Among 9 crystals that contain fluorine, one is sought whose Grüneisen parameter is 1.66 within 0.02. Calculations with r2SCAN in VASP are run on one candidate after another.

From earlier calculations, we already know the Debye temperature of every candidate. The table lists them.

| candidate | elastic Debye temperature (K) |
|---|---|
| CaF2 (Pnma) | 464.76 |
| CdF2 (fluorite) | 334.52 |
| CaPb3F8 (Pm-3m) | 268.06 |
| CaPbF4 (P4/mmm) | 318.79 |
| Ca3CdF8 (Pm-3m) | 455.15 |
| PbF2 (fluorite) | 230.26 |
| CaCd3F8 (Pm-3m) | 365.86 |
| Ca3PbF8 (Pm-3m) | 390.62 |
| CaCdF4 (P4/mmm) | 404.94 |

In earlier results for crystals that contain fluorine, the Grüneisen parameter was mostly smaller where the Debye temperature was higher. This helps decide which candidate to try.

First up is CaPbF4, with a Grüneisen parameter of 1.96.

The last result sits above the target. Next comes CaCdF4, with its higher Debye temperature of 404.94 K, and it gives 1.80.

Since the result is too high, we turn to Ca3CdF8, which has a higher Debye temperature (455.15 K). It gives 1.72.

That is above the target. A crystal with a higher Debye temperature should help, so CaF2 (464.76 K) is next, giving 1.66.

Found it after four runs. The search ends.